# Finding the right biaxial strain in the (001) plane for a chosen mean nearest-neighbour distance in AlAg2BS4 (I-4)

The task is to find the biaxial strain in the (001) plane at which AlAg2BS4 (I-4) has a mean nearest-neighbour distance of 2.144 Å, within 0.001 Å, using r2SCAN calculations in the unnamed code. Here the choice is restricted: a run can be set up at -1.5, -0.75, 0, +0.75 and +1.5 %, but nowhere else.

The search opens at 0 %, with a result of 2.137 Å. It is well established that stretching a crystal usually moves its atoms apart. Given that the current value is too low, +0.75 % is the natural next choice, and it yields 2.141 Å.

Going by a straight line through the last two runs, the target should be near +1.31 %. The nearest setting, +1.5 %, produces 2.146 Å. The two neighbouring settings +0.75 % and +1.5 % straddle the target of 2.144 Å, but neither result is close enough to count. The smaller miss belongs to +1.5 %, with 2.146 Å. Joining the two results with a straight line puts the target at about +1.20 %.

All the runs mentioned so far appear in the table below, listed in the order in which they were made.

| strain (%) | mean nearest-neighbour distance (Å) |
|---|---|
| 0 | 2.137 |
| 0.75 | 2.141 |
| 1.5 | 2.146 |